This workflow searches for the biaxial strain in the (11-20) plane that brings the volume per atom of MgAl2C2 (P-3m1) to 11.23 Å³ (tolerance 0.02 Å³). Each run is a PBEsol calculation in Quantum ESPRESSO. No intermediate settings are available, as runs are limited to -2.4, -1.6, -0.8 and 0 %.

We start at 0 %, which gives 11.39 Å³. At this point the result is too high. It is known that stretching a crystal usually gives it more volume, so the search moves to -0.8 %, obtaining 11.24 Å³. The result is close enough to 11.23 Å³, and the search stops here after two runs.